### Target electronic permittivity of Ga2AsP (Pmn2_1): search over the biaxial strain in the (001) plane

The aim is to find the biaxial strain in the (001) plane at which the electronic permittivity of Ga2AsP (Pmn2_1) reaches 10.27 within 0.02. Each run uses r2SCAN in the unnamed code. Only the settings -2, -1, 0, +1 and +2 % are available for calculation.

Starting at 0 %, the result is 10.36. This value is too high. One run does not show which way to move, so a second run is made at +1 %. It gives 10.48. A linear estimate gives about -0.7 %. The nearest setting that can be used is -1 %. It gives 10.26. The target is met within the tolerance. The search ends with this run.